This section searches for the strain along [100] under uniaxial stress that brings the minimum direct gap of Ba2In2O5 (Ima2) to 0.995 eV, to within 0.008 eV, using WC calculations in SIESTA 5.4.2. Before these calculations, the structures were relaxed with PBEsol. Only the settings -2, -1, 0, +1 and +2 % are available for runs.

The search starts at 0 %, with a result of 1.035 eV. With the result too high and only one point so far, a second run at +2 % is needed. It yields 0.953 eV.

Following a straight line through the last two runs, the target lies near +1.0 %. The next run uses +1 %, the nearest setting, and gives 0.993 eV. The target, 0.995 eV, is reached within the tolerance, so the search ends.